Goal: find, among 8 crystals of space group P3m1, a crystal whose Debye temperature is within 30 K of 1155 K. The Debye temperature of each candidate is calculated separately with r2SCAN in GPAW 26.7.0. Already available is the mean atomic mass of every candidate, as shown below.

| candidate | mean atomic mass (u) |
|---|---|
| GeSiC2 | 31.2 |
| Ga3As2P | 65.0 |
| ZnCdHgTe3 | 126.9 |
| SiC | 20.0 |
| Sn3TeSeS | 99.1 |
| Zn2HgTe2S | 103.1 |
| ZnCdHgS3 | 79.1 |
| ZnCdHgSe3 | 102.5 |

The search draws on a trend seen earlier for crystals of space group P3m1: a higher mean atomic mass mostly comes with a lower Debye temperature. The first candidate is Zn2HgTe2S, with a Debye temperature of 195 K. That is too low, so a crystal with a lower mean atomic mass comes next: SiC, with a mean atomic mass of 20.0 u. It gives 1138 K. This value matches the target of 1155 K within the tolerance, so the search ends with this crystal.